Goal: an effective hole mass of 1.12 mₑ ± 0.06 mₑ among 15 crystals of three elements. Candidates are calculated one by one (LDA, GPAW). The geometries come from an earlier relaxation with r2SCAN. Each candidate's minimum direct gap, taken from earlier calculations, is listed below.

```
candidate  structure  minimum direct gap (eV)
BiPS4           Cmcm                     1.22
YGaO3           Pnma                     3.89
TiSi2O6           C2                     4.31
GaB5As6         Pmm2                     0.39
Ga2CdSe4         I-4                     1.27
GeSnO4          Cmmm                     0.96
GaAlN2        Pca2_1                     3.14
Be4Se3O        P-43m                     1.74
TlGeI3           R3m                     1.02
Si4SnC5         P3m1                     2.31
CdZnS2         P-4m2                     1.16
HfSi3O8         P3m1                     4.43
HfSnO4       P-42_1m                     2.55
Al6As5P           Pm                     1.33
Al6AsP5         C222                     1.41
```

For crystals of three elements, earlier results link a larger minimum direct gap mostly to a larger effective hole mass. The next candidate is picked accordingly.

For TiSi2O6, tried first, the effective hole mass comes out at 2.77 mₑ.

To come down, the search turns to a smaller minimum direct gap: Al6AsP5 (minimum direct gap 1.41 eV) yields 0.32 mₑ.

By a straight line through the last two results, the target lies at a minimum direct gap of about 2.36 eV, so Si4SnC5 (2.31 eV) is next: 0.61 mₑ.

A straight line through the last two results puts the target at a minimum direct gap of about 3.89 eV. Nearest among those left is YGaO3 (3.89 eV), which gives 1.11 mₑ.

So this crystal is the one sought.